Search over biaxial strain in the (0001) plane for a chosen mean nearest-neighbour distance of Hf2Se3S (P3m1)

This search determined the biaxial strain in the (0001) plane at which the mean nearest-neighbour distance of Hf2Se3S (P3m1) equalled 2.588 Å within 0.001 Å, using LDA in GPAW. At no setting other than -1.5, -1, -0.5 and 0 % was a run possible.

The run at 0 % came first and gave 2.594 Å.

It was known that stretching a crystal usually moves its atoms apart. As the value was too high, -1 % was chosen next, and it gave 2.588 Å.

The result lay within the tolerance around the target of 2.588 Å, so no further run was made.